Question: which of 15 crystals that contain antimony reaches a volume per atom of 29.487 Å³, to within 0.700 Å³? Candidates are run one after another with LDA in SIESTA. We already have the mean atomic mass for all candidates, as shown here:

```
candidate          structure  mean atomic mass (u)
BiSbTe2Se               C2/m                132.98
MgGeSb2                  R3m                 85.11
TaV2SbO10                 Pm                 40.33
AlSb                    Pa-3                 74.37
MgPtSb          half-Heusler                113.72
InTlSb2               P4/mmm                140.68
Ni8Cu2Ag2SnSb3        I4/mmm                 81.02
LiZnSb                P6_3mc                 64.69
InAg5SnSb               Pmm2                111.83
SnBiSbTe4                R3m                137.12
KCdSb                 P4/nmm                 91.09
B2SbN                   P3m1                 39.35
In5Au3Sn3Sb             Amm2                136.91
GaSbS3                  C2/m                 57.53
K4Mg4Sb3As              I4mm                 57.82
```

Earlier results for crystals that contain antimony show that those with a higher mean atomic mass mostly have a larger volume per atom. This helps decide which candidate to try next.

The first candidate is TaV2SbO10, with a volume per atom of 12.674 Å³. Since that is too low, we pick BiSbTe2Se, whose mean atomic mass is higher at 132.98 u. Its result is 30.110 Å³. That matches the target of 29.487 Å³, so the search ends here.